A crystal is sought among 12 crystals that contain silver whose mean nearest-neighbour distance lies within 0.020 Å of 2.495 Å. The candidates are calculated in turn with r2SCAN+rVV10, run in the unnamed code.

The search is guided by the mean atomic mass, which is known for all candidates:

| candidate | structure | mean atomic mass (u) |
|---|---|---|
| AlAg2 | Cmcm | 81 |
| InAgO2 | R-3m | 64 |
| AgAuSn6Bi2 | C2 | 144 |
| AlGaAg2S4 | I-42m | 55 |
| TmInAg2 | Heusler | 125 |
| AgPbSBr | P4/nmm | 107 |
| AlGaAg2S4 | I-4 | 55 |
| InAgS2 | Pna2_1 | 72 |
| AgBiP2Se6 | R-3 | 85 |
| Ag2ReCl6 | R-3 | 68 |
| GaAg6Sn | P-6m2 | 104 |
| AgPd | P4/nmm | 107 |

Earlier results for crystals that contain silver show that those with a higher mean atomic mass mostly have a larger mean nearest-neighbour distance. This guides the choice of candidates. The first candidate is Ag2ReCl6. Its mean nearest-neighbour distance comes out as 2.405 Å. The last value is too low. Choosing a higher mean atomic mass leads to AlAg2, with a mean atomic mass of 81 u, which gives 2.769 Å. Linear estimate from the last two results: the target should lie at a mean atomic mass near 71 u. The closest remaining candidate is InAgS2, with 72 u. Its result is 2.483 Å. With a result this close to 2.495 Å, this crystal is the one looked for, and the search is complete.